Target: density of W2Se3S (Cm) equal to 8.60 g/cm³, within 0.04 g/cm³. The biaxial strain in the (100) plane needed is found from r2SCAN+rVV10 calculations in VASP 6.6.1. Calculations can be carried out at -3, -1.5, 0, +1.5 and +3 % and at no other settings.

A first run at +3 % gives 8.42 g/cm³. The value so far is too low. Since stretching a crystal usually lowers its density, the next setting was taken on the side this indicates: +1.5 %, which gave 8.59 g/cm³. This is within the tolerance, and the search ends.